A target maximum zone-centre phonon frequency without LO shift among crystals of space group Amm2

This record follows a search through 13 crystals of space group Amm2 for a maximum zone-centre phonon frequency without LO shift of 716.9 cm⁻¹, within 20.0 cm⁻¹. Each candidate is calculated in turn with PBE, using VASP.

The volume per atom of each candidate is known from earlier calculations and is listed below.

| candidate | volume per atom (Å³) |
|---|---|
| KNbO3 | 13.429 |
| LiTaO3 | 12.576 |
| AlB3SbP3 | 15.246 |
| Ga4AsP3 | 21.531 |
| NbInPb2O6 | 15.124 |
| CsLiTa2O6 | 13.680 |
| KLaHf2O6 | 14.102 |
| Al3InP4 | 22.123 |
| CaTi2SnO6 | 13.294 |
| CaZn3Se4 | 27.715 |
| NaLaHf2O6 | 13.929 |
| Ba2TiSnO6 | 14.183 |
| BaCaTi2O6 | 12.698 |

In earlier results for crystals of space group Amm2, the maximum zone-centre phonon frequency without LO shift was mostly lower when the volume per atom was larger. The next candidate is chosen with this in mind.

First we calculate CsLiTa2O6, which gives 823.6 cm⁻¹. The value is too high, which points to a larger volume per atom. The next choice, AlB3SbP3 at 15.246 Å³, yields 667.1 cm⁻¹. Drawing a straight line through the last two results, we expect the target near a volume per atom of 14.748 Å³. NbInPb2O6, with 15.124 Å³, is the nearest remaining candidate and gives 724.3 cm⁻¹. This crystal meets the target of 716.9 cm⁻¹, and the search stops after three runs.